### Pressure as a control on the density of AgCl (rock salt)

The study seeks the pressure at which AgCl (rock salt) has a density of 6.2 g/cm³, within 0.1 g/cm³. We run PBE in VASP to find it. Runs are available at 0, 2, 4, 6 and 8 GPa and at no other setting.

We start at 0 GPa and obtain 5.4 g/cm³.
It is known that pressure raises the density. As the present result is too low, the search continues with 2 GPa and finds 5.6 g/cm³.
Drawing a straight line through the last two results places the target near 8.0 GPa. We take 8 GPa, the nearest setting we can use, and obtain 6.2 g/cm³.
This is within the tolerance, so the search ends.